# Search over biaxial strain in the (0001) plane for the minimum direct gap of MgZnTe2 (P3m1)

Goal: find the biaxial strain in the (0001) plane at which the minimum direct gap of MgZnTe2 (P3m1) reaches 1.800 eV, within 0.020 eV. Calculations with GLLB-SC in GPAW 26.7.0. Structures were relaxed beforehand with PBE. The available settings are -1, 0, +1 and +2 %, and no others can be run.

Starting at +1 %: 1.980 eV.

Too high, and the direction is not yet known. Second run at +2 %: 1.801 eV.

This is within tolerance of the target, so the search ends.